The question is which of 11 crystals with the half-Heusler structure has a density of 7.8 g/cm³ to within 0.1 g/cm³. The density is obtained candidate by candidate from r2SCAN+rVV10 calculations in VASP 6.6.1. Each candidate's mean atomic mass is known already. These values are listed below.

<table>
<tr><th>candidate</th><th>mean atomic mass (u)</th></tr>
<tr><td>TiCoSi</td><td>45.0</td></tr>
<tr><td>TiPdGe</td><td>75.6</td></tr>
<tr><td>LiZnP</td><td>34.4</td></tr>
<tr><td>LaOF</td><td>58.0</td></tr>
<tr><td>ScPdSb</td><td>91.0</td></tr>
<tr><td>RuWSi</td><td>104.3</td></tr>
<tr><td>ZnAgN</td><td>62.4</td></tr>
<tr><td>ScPdSn</td><td>90.0</td></tr>
<tr><td>LaPdSn</td><td>121.3</td></tr>
<tr><td>InCuSn</td><td>99.0</td></tr>
<tr><td>TiCoAs</td><td>60.6</td></tr>
</table>

For crystals with the half-Heusler structure, earlier results indicate that the mean atomic mass and the density mostly rise together, with a higher mean atomic mass going with a higher density. We let this guide the search.

RuWSi is calculated first, and its density is 10.7 g/cm³. That is too high, so the next candidate should have a lower mean atomic mass: LaOF, with 58.0 u, which gives 6.2 g/cm³. Drawing a straight line through the last two results, we expect the target near a mean atomic mass of 74.5 u. The closest remaining candidate is TiPdGe (75.6 u), which yields 7.3 g/cm³. The linear estimate from the last two results is a mean atomic mass of roughly 83.6 u. Among those left, ScPdSn, at 90.0 u, is nearest, and its calculation gives 7.0 g/cm³. The result for ScPdSn moved away from the target, against the rule of thumb, so the mean atomic mass is not all that counts. The search continues nonetheless. Since the result is below the target, we turn to a crystal with a higher mean atomic mass, namely InCuSn (99.0 u). It gives 7.8 g/cm³. The search is thus finished after five runs, since this crystal is the one we set out to find.